I looked for the pressure at which the band gap of HfSn3O8 (Cmmm) comes to 1.63 eV, within 0.01 eV, using r2SCAN in VASP. Settings other than 0, 1.5, 3 and 4.5 GPa cannot be run.

I started at 0 GPa, which gives 1.58 eV. With the first run at the limit of the range giving a value that was too low, every remaining setting lies on one side of it. Next in line was 1.5 GPa, which gave 1.63 eV. That is within the tolerance of the target, so the search ends here.